**Setting the volume per atom of Al2GaCu2 (P3m1) through adjustment of the pressure**

Using VASP with PBEsol, a series of runs is made to locate the pressure at which the volume per atom of Al2GaCu2 (P3m1) matches 13.676 Å³ to within 0.050 Å³. Calculations can be run only at the following settings: 0, 2, 4, 6 and 8 GPa.

The first run, at 0 GPa, gives 14.552 Å³.

The value so far is too high. Since pressure lowers the volume per atom, the next setting lies on the side this indicates, and 2 GPa gives 14.290 Å³.

A straight line through the last two runs reaches the target at about 6.7 GPa. The nearest available setting is 6 GPa, which gives 13.838 Å³.

The last two points, joined by a straight line, meet the target at around 7.4 GPa. Taking the nearest available setting, 8 GPa, the result is 13.642 Å³.

This falls within tolerance, so the search is complete after four runs.

The table below gives each of the runs described above, in the order in which they were completed.

\begin{tabular}{lr}
\hline
pressure (GPa) & volume per atom (Å³) \\
\hline
0 & 14.552 \\
2 & 14.290 \\
6 & 13.838 \\
8 & 13.642 \\
\hline
\end{tabular}